I ask which of 12 crystals that contain iron has a density of 8.23 g/cm³, within 0.10 g/cm³, and calculate the density one candidate at a time with EAM in LAMMPS 22 Jul 2025. I use the known mean atomic mass of the candidates, given below, to guide the search.

| candidate | structure | mean atomic mass (u) |
|---|---|---|
| FeCo2 | CdI2 type | 57.9 |
| Fe3Ni5 | Amm2 | 57.6 |
| Fe5Co2Pd3 | P4/mmm | 71.6 |
| Fe2CoNi | R-3m | 57.3 |
| Fe2Co2Ni | C2/m | 57.6 |
| FeNi6Pt | Pmm2 | 75.4 |
| ZrFe2 | cubic Laves | 67.6 |
| Fe2Ni3 | Immm | 57.6 |
| Fe2Co | Fmmm | 56.9 |
| FeNiPt | Imm2 | 103.2 |
| Fe2Ni3 | I4/mmm | 57.6 |
| Fe7Ni | C2/m | 56.2 |

Among crystals that contain iron, a higher mean atomic mass has mostly gone with a higher density in earlier results, and I rely on this to choose among the candidates.

Fe2Ni3 (I4/mmm) is calculated first and gives 8.52 g/cm³. Too high. A crystal with a lower mean atomic mass comes next, namely Fe7Ni at 56.2 u, which gives 8.12 g/cm³. The value lies below the target, so I select Fe2Co, with a higher mean atomic mass of 56.9 u. I find 8.23 g/cm³. I find the target of 8.23 g/cm³ met by Fe2Co, with 8.23 g/cm³, after three runs.